The question addressed is which biaxial strain in the (100) plane brings the minimum direct gap of RbYCdN2 (P222) to 0.33 eV, within 0.01 eV. Answers are obtained from vdW-DF calculations carried out in SIESTA 5.4.2. The crystal structures used in these calculations had previously been relaxed with PBEsol. Calculations are available only at the following settings: -2.4, -1.2, 0, +1.2 and +2.4 %.

At 0 %, the initial calculation yields 0.45 eV. The value is too high. Since one run alone does not indicate the direction, a further calculation is performed at -1.2 %. It yields 0.50 eV. A straight line through the last two results reaches the target at about +2.9 %. The nearest available setting, +2.4 %, gives 0.33 eV. With this result inside the tolerance, the search is complete after three runs.